**Which of the crystals of space group I-4m2 that contain tin meets a set maximum zone-centre phonon frequency without LO shift**

Using MACE with MACE-MPA-0, we calculate the maximum zone-centre phonon frequency without LO shift of 12 crystals of space group I-4m2 that contain tin one at a time, until one reaches 305 cm⁻¹ within 30 cm⁻¹.

For each candidate, the bulk modulus from earlier calculations is as follows.

\begin{tabular}{lr}
\hline
candidate & bulk modulus (GPa) \\
\hline
HfSiGeSnO8 & 197.8 \\
SnSbO4 & 126.4 \\
Si4SnC5 & 195.2 \\
Ge3SnPb2 & 33.8 \\
Hf2SiSnO8 & 198.5 \\
Si2Sn & 71.1 \\
Si3GeSn2 & 68.2 \\
HfSi2SnO8 & 205.2 \\
HfGe2SnO8 & 191.1 \\
SmFeNiSn2 & 77.2 \\
Si2Ge3Sn & 63.8 \\
Ge5Sn2Pb3 & 35.4 \\
\hline
\end{tabular}

Guiding the search is a trend seen earlier in crystals of space group I-4m2 that contain tin, whose members with a higher bulk modulus mostly show a higher maximum zone-centre phonon frequency without LO shift.

We start with HfSi2SnO8, which gives 963 cm⁻¹.

The value lies above the target. Next is Si2Ge3Sn, whose bulk modulus of 63.8 GPa is lower, and it gives 304 cm⁻¹.

The search is therefore over: this crystal meets 305 cm⁻¹.